Which of 12 crystals of 5 elements has a transverse speed of sound of 2.826 km/s, to within 0.060 km/s? The transverse speed of sound is calculated with PET-MAD-S 1.6 in UPET, one candidate at a time.

From earlier calculations, the volume per atom of each candidate is already known, as listed below.

```
candidate        structure  volume per atom (Å³)
CuAg3Ge4P4S4           R3m                20.907
TiZnCu2Se2S2          Fmm2                20.296
Zn3Al3SbAs2Se3          Cm                23.927
Sc2AlGa3In2N8         C2/m                10.468
HfSiGe3SnN8             Pm                13.333
Y3ScGaInN6              Cm                13.034
ZnCu3SiSn3P8            C2                20.555
Al2Ga2SbAsP2            Pm                23.102
Zn3CdHgPbSe6            Cm                26.175
Cd2Cu4Si2Te3Se5         Cm                24.885
Sr2Pb2Bi2AsCl3          Cm                31.936
Al2In4SbAs3P2           P1                26.487
```

For crystals of 5 elements, earlier results indicate that the transverse speed of sound is mostly lower where the volume per atom is larger. We let this steer the search.

1. For the first candidate, Sr2Pb2Bi2AsCl3, we obtain a transverse speed of sound of 1.289 km/s.
2. The target has not been reached, and so the next choice is TiZnCu2Se2S2, with a smaller volume per atom (20.296 Å³). This gives 2.050 km/s.
3. The result is below the target. The next candidate should have a smaller volume per atom, and HfSiGe3SnN8, at 13.333 Å³, gives 2.857 km/s.

So this is the crystal we were seeking, and no further candidates need be examined.